Target: a longitudinal speed of sound of 6.46 km/s, within 0.10 km/s. The candidates are 10 crystals that contain scandium. We run PBE calculations in VASP, one crystal after another. For each candidate, the volume per atom is known from earlier calculations. The table lists these values.

```
candidate         volume per atom (Å³)
Sc3InN (Pm-3m)                   17.91
ScInN2 (Pmmn)                    12.30
BaScAlB2O7 (R3)                  16.51
Sc3AlN4 (Pm-3m)                  10.91
Sc2AlGaN4 (P-1)                  10.43
YSc2F9 (P-3m1)                   18.15
Sr2ScTaO6 (C2/m)                 13.45
Sc2CdO4 (spinel)                 13.41
Sc5InN6 (Cmmm)                   11.80
Sc3AlN4 (P-6m2)                  12.77
```

For crystals that contain scandium, earlier results link volume per atom and longitudinal speed of sound. As the volume per atom rises, the longitudinal speed of sound usually falls. The choice follows that link.

The search begins with Sc2AlGaN4, which gives 8.83 km/s.

Above target. The next choice is BaScAlB2O7, with a larger volume per atom of 16.51 Å³. Its result is 6.08 km/s.

Below target. The next choice is Sc2CdO4, with a smaller volume per atom of 13.41 Å³. Its result is 6.76 km/s.

This is too high. So we pick a crystal with a larger volume per atom: Sr2ScTaO6, at 13.45 Å³. It gives 6.42 km/s.

This crystal matches the target within the tolerance. The search is done.